### Target Debye temperature within a set of crystals that contain copper

Among 12 crystals that contain copper, one is sought whose Debye temperature equals 289.5 K to within 10.0 K. Calculations with SevenNet-l3i5 in SevenNet are made for a single candidate at a time.

The mean atomic mass is already known for every candidate and is listed below.

```
candidate           mean atomic mass (u)
NbCu3Se3S (R3m)                    69.06
Cu2AgPt (R3m)                     107.51
ZnCu3O4 (Pm-3m)                    40.00
Ga2CuAgTe2SeS (P1)                 84.64
InCuAu2 (P3m1)                    143.08
GaCuO2 (P3m1)                      41.32
Al5NiCu (Cm)                       36.74
Sr2NiCuSb2 (P-6m2)                 90.17
MnCu3O4 (Fmmm)                     38.70
CuAg2PtSn2 (Immm)                 118.63
Ni2Cu3 (C2/m)                      61.60
Zn3CuO4 (Pm-3m)                    40.46
```

In earlier work on crystals that contain copper, those with a higher mean atomic mass were mostly found to have a lower Debye temperature. Candidates are picked with this in mind. A first calculation, for NbCu3Se3S, returns 206.7 K. The value falls short of the target, so the next candidate should have a lower mean atomic mass. GaCuO2, at 41.32 u, gives 288.5 K. This is the crystal that was sought, and the search ends here.